**Screening indium-doped crystals for a chosen substitution energy**

This search covers 10 indium-doped crystals. The target is a substitution energy of 1.89 eV, within 0.07 eV, and each candidate gets its own SevenNet-0 run in SevenNet 0.13.0. Earlier calculations provide the following values of distance to the site's neighbours for the candidates.

| candidate | crystal structure | defect | mean distance to neighbours (Å) |
|---|---|---|---|
| Si2GeN4 | Pm | In-doped, cell of 28 atoms | 2.060 |
| CaHg | CsCl type | In-doped, cell of 32 atoms | 3.304 |
| Sn3PbTe4 | Cmmm | In-doped, cell of 32 atoms | 3.174 |
| GeS2 | I-42d | In-doped, cell of 48 atoms | 2.492 |
| GeSn3O8 | P2 | In-doped, cell of 24 atoms | 2.182 |
| SiGe | zinc blende | In-doped, cell of 32 atoms | 2.577 |
| GaAlSb2 | Pm | In-doped, cell of 24 atoms | 2.828 |
| Mg2ZnO3 | C2/c | In-doped, cell of 36 atoms | 2.217 |
| Al2CdTe4 | I-4 | In-doped, cell of 35 atoms | 2.892 |
| PbSb2Te4 | – | In-doped, sheet, cell of 28 atoms | 3.117 |

In indium-doped crystals, a lower substitution energy mostly goes with a larger distance to the site's neighbours, according to earlier results. This guides the search. The search begins with In-doped Si2GeN4. The result is 3.01 eV. The value is above the target. We move to a larger distance to the site's neighbours and try In-doped SiGe (2.577 Å), which gives 0.42 eV. Fitting a straight line to the last two results points to about 2.284 Å in distance to the site's neighbours. Among those left, In-doped Mg2ZnO3 is nearest with 2.217 Å. Its result is 1.92 eV. This is the crystal we wanted. We stop here.